**Which of the films with (010) faces that contain nitrogen has the wanted ionisation energy**

The task is to find, among 9 films with (010) faces that contain nitrogen, one whose ionisation energy is 2.84 eV to within 0.10 eV. Each candidate is calculated separately with r2SCAN in VASP. The band gap of the candidates, from earlier calculations, is as follows.

```
candidate       crystal structure   film  band gap (eV)
AlGa4InN6(010)                 Cm  4.9 Å          1.581
GaAlN2(010)                    Cm  6.3 Å          2.741
Sc3In2N5(010)                Immm  9.1 Å          1.674
In3AsPN(010)                   Cm  4.0 Å          1.884
ScAlN2(010)                Pna2_1  3.4 Å          2.488
CaLiN(010)                   Pnma  7.3 Å          1.016
YCN(010)                     C2/m  9.3 Å          0.534
AlGa3P2N2(010)                 Cm  8.8 Å          1.717
Al2AsN(010)                    Cm  5.4 Å          1.461
```

In films with (010) faces that contain nitrogen, as earlier results show, the ionisation energy is mostly higher where the band gap is larger. This points to which candidate to take.

The first candidate is CaLiN(010), with an ionisation energy of 3.08 eV. To bring the value down, we pick a crystal whose band gap is smaller: YCN(010), at 0.534 eV. The result is 2.89 eV. This crystal meets the target of 2.84 eV within the tolerance, so it is the one we wanted.